# Worked example: choosing from crystals of four elements by minimum optical phonon frequency

Here we search 14 crystals of four elements for a minimum optical phonon frequency of 78.2 cm⁻¹, allowing 4.0 cm⁻¹ either way. Every calculation is a PET-OMAD-S run in UPET 0.3.1, made for one candidate before moving on.

For each candidate the bulk modulus has been calculated before, and the values are listed in the table.

| candidate | structure | bulk modulus (GPa) |
|---|---|---|
| ZrTaMoSi6 | P2 | 164.0 |
| MgHg3Se2S2 | Cm | 52.4 |
| HfTaVC2 | R3m | 206.4 |
| Ba2ZrTiO6 | Fm-3m | 160.3 |
| ZrTiPd2Si4 | Pm | 139.8 |
| SrCuAuGe2 | I-4m2 | 75.5 |
| YSc2AlN4 | Pm | 145.4 |
| AlGa2In3Sb6 | C222 | 43.5 |
| ZnCdW2O8 | P2 | 132.2 |
| Sc3GaIn3N7 | R3m | 189.8 |
| SrCaAsI | Pmm2 | 21.3 |
| MgHg2SeS2 | P3m1 | 53.7 |
| MgZnCd2Te4 | Pm | 40.7 |
| SrTiB4C4 | P4/m | 166.1 |

Earlier results for crystals of four elements show that those with a higher bulk modulus mostly have a higher minimum optical phonon frequency. We use this to guide the choice.

Take SrTiB4C4 first. Its calculated minimum optical phonon frequency is 95.4 cm⁻¹.

That is too high, so we turn to a crystal with a lower bulk modulus: ZrTiPd2Si4, whose bulk modulus is 139.8 GPa. It gives 77.9 cm⁻¹.

With this result we have found the crystal sought, and the search ends.